Screening point defects in crystals that contain titanium for a given maximum gap near the Fermi level

The task is to find, among 12 point defects in crystals that contain titanium, a crystal whose maximum gap near the Fermi level is 3.180 eV within 0.080 eV. Calculations with PBEsol in GPAW treat one candidate after another. Earlier calculations give the distance to the site's neighbours of each candidate:

| candidate | crystal structure | defect | mean distance to neighbours (Å) |
|---|---|---|---|
| Ti2SnPbO6 | P4mm | 16.7% F | 1.989 |
| TiZnCdSe4 | I-4 | Hg-doped, −3% biaxial strain in the (001) plane, cell of 35 atoms | 2.641 |
| BaTiO3 | P4mm | 25% Mg | 2.101 |
| TiSi2O6 | C2 | V-doped, cell of 36 atoms | 1.780 |
| TiSnO4 | F-43m | Sb-doped, cell of 24 atoms | 1.908 |
| Ti4Pt4SiGe3 | Amm2 | Zr-doped, cell of 24 atoms | 2.612 |
| KTiCuN2 | P-4m2 | 25% Sr | 2.776 |
| ZrTi3O8 | C222 | Ta-doped, cell of 36 atoms | 1.978 |
| Li5TiP3 | C2/c | Bi-doped, cell of 36 atoms | 2.686 |
| Ba2TiSnO6 | Fm-3m | Sb-doped, cell of 40 atoms | 2.038 |
| TiSiO4 | P321 | 12.5% N | 1.791 |
| MgZrTiO5 | Amm2 | 10% N | 2.099 |

For point defects in crystals that contain titanium, previous calculations show a trend: as the distance to the site's neighbours rises, the maximum gap near the Fermi level mostly falls. A larger distance to the site's neighbours therefore suggests a smaller maximum gap near the Fermi level.

The first candidate is TiSiO4 with 12.5% N, with a maximum gap near the Fermi level of 2.691 eV.

This is too low, so a crystal with a smaller distance to the site's neighbours is next: V-doped TiSi2O6, with 1.780 Å. It gives 3.153 eV.

The search stops here, since this crystal meets the requirement. It took two runs.